At which pressure does the mean nearest-neighbour distance of Ba2TiPbO6 (P4/mmm) reach 2.1717 Å, within 0.0040 Å? MACE-MPA-0 calculations in MACE 0.3.16 answer this. Runs are possible at 0, 2.5, 5 and 10 GPa, and at no other setting.

A first run at 0 GPa returns 2.2025 Å. We know that pressure usually brings the atoms closer together. With the current value too high, this points to 5 GPa, which yields 2.1805 Å. We continue in the same direction to 10 GPa and get 2.1619 Å. The search ends without a match. Settings 5 GPa and 10 GPa lie next to each other and enclose the target 2.1717 Å, yet both miss the tolerance. We report 5 GPa as the closest, at 2.1805 Å, and estimate by linear interpolation that the target corresponds to about 7.4 GPa.